Which biaxial strain in the (0001) plane gives SiGe9 (R3m) a volume per atom of 21.812 Å³, to within 0.030 Å³? Tersoff runs in LAMMPS 22 Jul 2025 settle this. Only the settings -1.5, -1, -0.5 and 0 % are available for runs.

Starting at 0 %, the result is 22.346 Å³. -1 % is chosen next, because the value is too high and stretching a crystal usually gives it more volume. It gives 21.991 Å³.

Drawing a straight line through the last two results puts the target near -1.50 %. The run at -1.5 %, the nearest setting, gives 21.816 Å³. This matches the target of 21.812 Å³ within the tolerance, so the search ends after three runs.